Calculations with PBEsol in VASP are used to track down the biaxial strain in the (001) plane at which the strain normal to the plane of BaO (rock salt) comes to 2.0 %, allowing a margin of 0.2 %. Because runs can only be performed at -2.4, -1.2, +1.2 and +2.4 %, the question comes down to choosing among these settings.

Starting at -1.2 %, the calculation returns 0.9 %. So far the result is too low. Physics offers a guide here: a crystal that is stretched in a plane usually gets thinner across it. Following that hint, the next run uses -2.4 % and yields 1.9 %. The result sits close enough to the target to count as a hit, and the search finishes after two runs.